**The biaxial strain in the (10-10) plane required for a chosen minimum direct gap in LuYAl2O6 (P-3m1)**

Question: at which biaxial strain in the (10-10) plane does the minimum direct gap of LuYAl2O6 (P-3m1) reach 3.73 eV, within 0.01 eV? We answer it with calculations using PBEsol in VASP 6.6.1. The available settings are -2, -1, 0, +1 and +2 %. There are no runs at any other setting.

At 0 %, the result is 3.85 eV. That is too high, and one run does not tell us which way to go. So a second run at -2 %: it gives 3.94 eV. Draw a straight line through the last two points: it hits the target near +2.7 %. We take +2 %, the closest setting, and get 3.73 eV. This lies within the tolerance of the target, and the search is done.